Selecting a crystal by band gap from crystals that contain indium

Of 8 crystals that contain indium, one is sought whose band gap comes to 0.7 eV, within 0.1 eV. Each candidate is calculated in turn with LDA in Quantum ESPRESSO 7.5. Before these calculations, the structures had been relaxed with PBE.

The mean atomic mass of the candidates, known in advance, is listed below.

| candidate | mean atomic mass (u) |
|---|---|
| Sc3InN4 (P2/m) | 38 |
| MgIn2Cd2SiO8 (Cm) | 45 |
| AlIn3O6 (R3) | 47 |
| InCu2Ag3 (P-6m2) | 94 |
| TiIn (P4/mmm) | 81 |
| In2AsP (R3m) | 84 |
| GaIn3P4 (R3m) | 67 |
| In2F (CdI2 type) | 83 |

Earlier results for crystals that contain indium show that those with a higher mean atomic mass mostly have a smaller band gap. This guides the choice among the candidates. Starting with TiIn, the result is 0.0 eV. The result is too low. A crystal with a lower mean atomic mass follows, AlIn3O6 at 47 u, and gives 1.5 eV. The last two results, joined by a straight line, call for a mean atomic mass near 65 u. Among those left, GaIn3P4 (67 u) is closest. It gives 0.2 eV. After three runs, no crystal has been found. The results and the guiding rule place the mean atomic mass of the wanted crystal between 47 u and 67 u. None of the remaining candidates has a mean atomic mass in this interval. The nearest value, 0.2 eV, belongs to GaIn3P4.